Finding the pressure that gives PtSn (NiAs type) a target entropy at 298 K

The question here is at which pressure the entropy at 298 K of PtSn (NiAs type) reaches 39.56 J/(K·mol of atoms), within 0.10 J/(K·mol of atoms), and we answer it with PET-OMAD-S calculations in UPET. The calculations can only be carried out at 0, 2, 4 and 6 GPa, so the answer has to come from among these settings.

The first run, at 0 GPa, gives 41.58 J/(K·mol of atoms).
The first run used the setting at the very end of the range, and its result came out too high. That leaves only the settings on one side of it, so the next run used 4 GPa, which gave 40.19 J/(K·mol of atoms).
Fitting a straight line through the two most recent results gives about 5.8 GPa, and the nearest setting, 6 GPa, yields 39.56 J/(K·mol of atoms).
With that, the result sits within the tolerance of the target, and the search closes after three runs.